**Value of the pressure for a chosen band gap in KH (rock salt)**

The task is to find the pressure at which KH (rock salt) has a band gap of 2.940 eV, within 0.010 eV, using LDA in VASP. Calculations are available only at the following settings: 0, 1.5, 3 and 6 GPa.

The search begins at 0 GPa, with a result of 3.034 eV. A value that is too high at an extreme setting leaves one direction open. The search moves to 1.5 GPa, which gives 2.988 eV. A straight line through the two latest runs gives about 3.1 GPa. Rounded to the nearest setting, 3 GPa, the run yields 2.934 eV. The value falls inside the tolerance around the target, 2.940 eV, and the search ends.